## Band gap of Ag2CO3 (P2_1/m) as a function of biaxial strain in the (100) plane

We look for the biaxial strain in the (100) plane at which Ag2CO3 (P2_1/m) has a band gap of 1.787 eV. A deviation of up to 0.009 eV is accepted. Each run is an HSE06@PBE calculation with GPAW. The geometries come from an earlier relaxation with PBEsol. Runs can be done at 0, +1.5, +3 and +4.5 % and nowhere else. Any answer has to come from one of these settings.

The first run, at 0 %, gives 1.821 eV.

The opening run used one end of the settings. Its value is above what we want. Only the settings on one side can help now. With +1.5 %, the result is 1.783 eV.

The result falls within the tolerance. The search is done, with two runs in total.

Interpolated between the runs, the setting for exactly 1.787 eV is about +1.34 %.